**Finding the biaxial strain in the (001) plane that gives Ni7Pd (Pmmm) a chosen mean nearest-neighbour distance**

This example asks at which biaxial strain in the (001) plane the mean nearest-neighbour distance of Ni7Pd (Pmmm) equals 2.464 Å, to within 0.001 Å. We answer it by calculations in VASP with PBE. Calculations are available only at the following settings: -0.75, 0, +0.75 and +1.5 %.

Our starting point is 0 %, which gives 2.472 Å. This is too high, and a single run does not show which way to go. So a second run is made at +0.75 %. It gives 2.465 Å. The search therefore ends after two runs, since the result is within the tolerance.